The aim is to find which of 16 crystals that contain titanium has a density of 6.362 g/cm³, within 0.300 g/cm³, calculating one candidate at a time with PBEsol in GPAW. Each candidate comes with a known mean atomic mass, listed here.

```
candidate          mean atomic mass (u)
TiAl2 (Cmmm)                      33.94
SrTiO3 (Imma)                     36.70
HfTi3O8 (P3m1)                    37.51
KTi2PC (P4mm)                     35.56
TiTa3Al2C2 (P3m1)                 83.59
TiCrCN (Pmmm)                     31.47
Zr3TiS8 (Pmm2)                    48.17
ZrTiO4 (C2)                       33.85
TiTaAl3Co (Amm2)                  61.45
TiAl2N3 (Cmcm)                    23.98
KLaTiSnO6 (F-43m)                 44.06
HfTiSe4 (Imma)                    90.37
TiGa12 (Im-3)                     68.04
Ti2SnPbO6 (R-3)                   51.76
Ba2TiNbS6 (P-3m1)                 60.78
TiCoNiIr (Pmmm)                   89.43
```

In earlier results for crystals that contain titanium, mean atomic mass and density mostly rise together: a higher mean atomic mass goes with a higher density. This guides the choice.

For the first candidate, KLaTiSnO6, the density comes out at 5.861 g/cm³. The value lies below the target. A candidate with a higher mean atomic mass is needed. Zr3TiS8, at 48.17 u, gives 3.481 g/cm³. Contrary to the rule of thumb, the value for Zr3TiS8 lies further off, so mean atomic mass does not settle everything. The search goes on from here. Since the result is too low, TiGa12 is chosen next for its higher mean atomic mass of 68.04 u, and it gives 6.628 g/cm³. This crystal is the one that was looked for, and the search ends here.